Exercise: at which biaxial strain in its plane does the band gap of PtSnSe4 (single layer) reach 0.91 eV, within 0.01 eV? We answer this with calculations using PBEsol in GPAW 26.7.0. Calculations are available only at 0, +0.75, +1.5 and +2.25 %.

The first setting is 0 %. The value there is 0.79 eV. The first run used a setting at one end of the range, and its value is too low. Only settings on one side remain. The next run uses +0.75 %. It gives 0.84 eV. A straight line through the last two runs reaches the target at about +1.80 %. The nearest setting available is +1.5 %. It gives 0.88 eV. The last two runs define a straight line. On it, the target lies at roughly +2.06 %. The closest setting we can use is +2.25 %, which gives 0.92 eV. This meets the target of 0.91 eV within the tolerance. The search took four runs.